This entry tracks a search for the biaxial strain in the (11-20) plane that brings the density of HfSiC2 (P3m1) to 7.35 g/cm³, within 0.01 g/cm³, using PBE calculations in the unnamed plane-wave code. Bear in mind that we can only look at -1.5, -1, -0.5 and 0 %, since those are the settings for which runs can be done here.

The search begins at 0 %, which gives 7.21 g/cm³. The value so far is too low. Since stretching a crystal usually lowers its density, the next setting to try is −0.5 %, which gives 7.26 g/cm³. A straight line through the last two runs reaches the target at about −1.40 %. The nearest available setting is −1.5 %, which gives 7.35 g/cm³. This is within the tolerance of the target, so the search stops here after three runs.